**Looking through crystals that contain aluminium for a crystal with a given shear modulus**

Which of 13 crystals that contain aluminium has a shear modulus of 88.2 GPa, within 4.0 GPa? We calculate the shear modulus one candidate at a time with PET-OMAD-S in UPET 0.3.1.

Earlier work has given us the formation energy for all candidates, shown in the following table.

| candidate | structure | formation energy (eV/atom) |
|---|---|---|
| Al3In3As2P4 | Cm | −0.3417 |
| AlIn6As7 | I-4m2 | −0.2238 |
| Al4Sb3P | Pmm2 | −0.1982 |
| Al6AsP5 | Pm | −0.5431 |
| Al3PtRh2 | Cmmm | −1.0496 |
| Al3Sb2As | P3m1 | −0.1927 |
| Sc2AlInN4 | P2/m | −1.2469 |
| AlIn2As3 | P3m1 | −0.2548 |
| AlAgSiTeSe3 | P1 | −0.4209 |
| TaAl3 | P4/mmm | −0.1062 |
| ScAl2GaN4 | R-3m | −1.2111 |
| Al2Cu | antifluorite | −0.1755 |
| AlIn5Sb4AsN | Pm | 0.0143 |

For crystals that contain aluminium, earlier results suggest a simple guide: a higher formation energy usually comes with a lower shear modulus. The search begins with Sc2AlInN4, which gives 120.8 GPa. Too high. We move to Al3PtRh2, whose formation energy is higher at −1.0496 eV/atom, and get 87.4 GPa. That lies close enough to 88.2 GPa, so this is the crystal the search was meant to find.